Here the goal is a mean nearest-neighbour distance of 2.359 Å, to within 0.030 Å, among 13 crystals that contain zirconium. I did the calculations one by one with PBE in the unnamed plane-wave code.

The mean atomic mass is already known for every candidate, as listed below.

| candidate | structure | mean atomic mass (u) |
|---|---|---|
| ZrMnF6 | Fm-3m | 33 |
| ZrSi3Ge2C2 | Pm | 43 |
| Zr4Pd3PtGe4 | Pm | 97 |
| ZrRu | CsCl type | 96 |
| ZrCo2Si2 | I4/mmm | 53 |
| Sr2ZrRuO6 | I4/m | 46 |
| Ba2ZrSnO6 | Fm-3m | 58 |
| Sr2ZrTiO6 | Amm2 | 41 |
| ZrNbCN | P4mm | 53 |
| Zr3HfO8 | P-4m2 | 48 |
| ZrCu | R-3m | 77 |
| ZrHf3O8 | P-4m2 | 63 |
| La2Zr2O7 | Fd-3m | 52 |

Earlier results for crystals that contain zirconium suggest that the mean nearest-neighbour distance is mostly larger when the mean atomic mass is higher. That guided my choice.

I started with ZrMnF6, which gives 2.039 Å. To bring the value up, ZrCo2Si2 is chosen for its higher mean atomic mass (53 u). Result: 2.374 Å. This crystal is the one I was searching for.